Using PET-OMat-S in UPET 0.3.1, we work through 12 crystals of three elements, one at a time, in search of a density of 9.33 g/cm³ within 0.40 g/cm³. The table below lists the known mean atomic mass of every candidate.

```
candidate,structure,mean atomic mass (u)
VPbN2,R-3m,72
Ta8Ni3Pt,I4/m,152
BSbP2,P3m1,49
CdFe5O8,F-43m,37
Cd6SnSe7,I4/mmm,96
TaRuN2,P-6m2,78
Al4CuIr5,P4/mmm,113
AgInTe2,P-4m2,119
Al5GaAs6,Cm,55
Fe3CoNi8,Pmmm,58
HfSeS,Cm,97
RuMoN2,P-6m2,56
```

Among crystals of three elements, a higher mean atomic mass mostly goes with a higher density, according to earlier results. The search uses this to pick the next candidate.

1. For the first candidate, Fe3CoNi8, the calculation yields 8.75 g/cm³.
2. This is too low, so we turn to a crystal with a higher mean atomic mass: VPbN2, with 72 u, which gives 9.13 g/cm³.

This gives 9.13 g/cm³ for VPbN2, close enough to 9.33 g/cm³, and two runs complete the search.